The task is to find which of 11 crystals that contain indium has an effective hole mass of 1.529 mₑ, to within 0.070 mₑ. The effective hole mass is calculated for one candidate at a time with PBE in CP2K 2026.2. Values of band gap from earlier calculations are available for all candidates and are given here.

```
candidate          band gap (eV)
GaInBi2O6 (P-6m2)           1.23
GaInHgTe4 (I-4)             0.70
AlIn2AsP2 (Cm)              0.76
Sc4AlInN6 (Cm)              0.79
Al2GaIn3N6 (P31m)           0.67
KLaTaInO6 (P4mm)            1.81
Li2YInO4 (I-4m2)            2.37
Lu2InSbO6 (R3)              2.30
Al3Ga2InSb6 (C2)            0.35
Ga2InBN4 (Pm)               1.22
Al5In3As2P6 (C2)            1.63
```

The selection draws on earlier results for crystals that contain indium, in which a larger band gap has mostly been accompanied by a larger effective hole mass.

The first calculation, for Al5In3As2P6, yields 0.244 mₑ. This is below the target, so a crystal with a larger band gap was chosen next: Lu2InSbO6, whose band gap is 2.30 eV. It gives 2.449 mₑ. The last two results, joined by a straight line, point to a band gap of about 2.02 eV. KLaTaInO6, with 1.81 eV, is the closest remaining candidate and gives 1.841 mₑ. Outcome: no match found. The guiding rule, taken together with the results so far, places the band gap of the required crystal between 1.63 eV and 1.81 eV. No untried candidate lies in that interval. Closest result recorded: KLaTaInO6, with 1.841 mₑ.